Task: find the pressure that gives YTaO4 (P-4m2) a lattice parameter c of 5.3154 Å, within 0.0100 Å. The answer comes from MACE-MPA-0 calculations done in MACE. The available settings are 0, 4, 8 and 12 GPa, and no others can be run.

The first run, at 8 GPa, gives 5.2867 Å.

So far the result is too low. It is known that pressure usually shortens the lattice parameters. This points to 0 GPa as the next setting, which gives 5.4067 Å.

The target is enclosed by the runs at 0 GPa and 8 GPa. The next run, at 4 GPa, lies between them and gives 5.3416 Å.

The target of 5.3154 Å lies between the results for 4 GPa and 8 GPa, which are neighbouring settings. Neither result is within the tolerance. The closer one is 4 GPa, with 5.3416 Å. A straight line between the two results reaches the target at about 5.9 GPa.